The search covers 13 crystals of space group C2/m that contain lead. The goal is a band gap within 0.030 eV of 0.161 eV, computed with r2SCAN in VASP for one candidate after another. Structure relaxation had been done beforehand with PBEsol. The mean atomic mass of each candidate is known in advance and given below.

| candidate | mean atomic mass (u) |
|---|---|
| Si5Pb | 57.9 |
| CdPb3Te4 | 155.6 |
| ZnPb4Te3S2 | 134.1 |
| Ru3PbO8 | 53.2 |
| Pb2TeS | 143.5 |
| Pb6Te3Se2S | 151.3 |
| Pb7TeSe6 | 146.6 |
| Li4MgPbO4 | 32.3 |
| RuSnPb2O6 | 73.0 |
| Ge3Pb | 106.3 |
| TaReSi2Pb2 | 139.6 |
| Pb4TeSe3 | 149.2 |
| Pb7Te6Se | 163.9 |

Earlier calculations on crystals of space group C2/m that contain lead show mean atomic masses and band gaps rising mostly together: a higher mean atomic mass tends to come with a larger band gap. The search relies on this. Pb2TeS is calculated first and gives 0.786 eV. Since the value exceeds the target, we pick Si5Pb, with a lower mean atomic mass of 57.9 u. Its result is 0.165 eV. The result meets the target, so this crystal ends the search.